**Finding the biaxial strain in the (001) plane at which Hf2Ge (I4/mcm) reaches a target mean nearest-neighbour distance**

We want a mean nearest-neighbour distance of 2.7366 Å for Hf2Ge (I4/mcm), within 0.0010 Å. The setting to change is the biaxial strain in the (001) plane. All runs are PET-OMAD-S calculations in UPET. The available settings are -2.4, -1.2, 0, +1.2 and +2.4 %. Runs at any other setting are not possible.

The first setting is 0 %. It gives 2.7461 Å. With the value too high, and knowing that stretching a crystal usually moves its atoms apart, we choose -1.2 %. This run gives 2.7409 Å. By a straight line through the last two runs, the target lies near -2.2 %. The nearest setting is -2.4 %. It yields 2.7373 Å. This meets the target. The search is over after three runs.